### Matching a given ionisation energy among films that contain nitrogen

Among 12 films that contain nitrogen, the one with an ionisation energy of 3.3 eV, within 0.1 eV, is sought. Candidates are calculated one after another with PBE, using VASP. For each candidate, the band gap has been determined in earlier calculations:

```
candidate,crystal structure,film,band gap (eV)
YSc2InN4(110),–,"10 Å, In at the surface",0.38
ZnSnN2(11-20),R3m,3.4 Å,0.99
InN(10-10),wurtzite,6.2 Å,0.64
Sc2AlInN4(010),C2/m,7.9 Å,0.63
Nb3N5(001),Cmcm,15.5 Å,0.93
ZrTiN2O(010),Cc,5.4 Å,1.84
AlN(10-10),P6_3/mmc,8.6 Å,1.77
Al3B3AsN5(11-20),–,"9 Å, As at the surface",1.50
GaAl3N4(010),Cm,6.3 Å,2.46
ScN(001),rock salt,4.5 Å,0.49
ScGaN2(11-20),P3m1,10.2 Å,1.86
YN(001),rock salt,22.1 Å,0.17
```

Previous results for films that contain nitrogen show band gap and ionisation energy rising together in most cases, those with a larger band gap having a higher ionisation energy. This was used to direct the search.

The first calculation, for Al3B3AsN5(11-20), yields an ionisation energy of 5.1 eV.

This result is too high, so a crystal with a smaller band gap is taken next: YSc2InN4(110), with 0.38 eV. It gives 4.2 eV.

Since the result is too high, YN(001) is chosen next for its smaller band gap of 0.17 eV. Its calculated value is 3.2 eV.

As the result lies within the tolerance, the search ended with this crystal.